I wanted to know at which biaxial strain in the (001) plane the in-plane stress of Fe4Co2NiPt (C2/m) reaches 3.14 GPa, within 0.70 GPa. I answered this with calculations using PET-OMat-S in UPET. Calculations are possible at -2, -1, +1 and +2 % only, and at no other setting.

My first run was at -2 %, and the result is -7.60 GPa. So far the value is too low. Since more stretching needs more tensile stress, I moved to +1 %, which gives 3.13 GPa. With this result the search is finished, after two runs in total.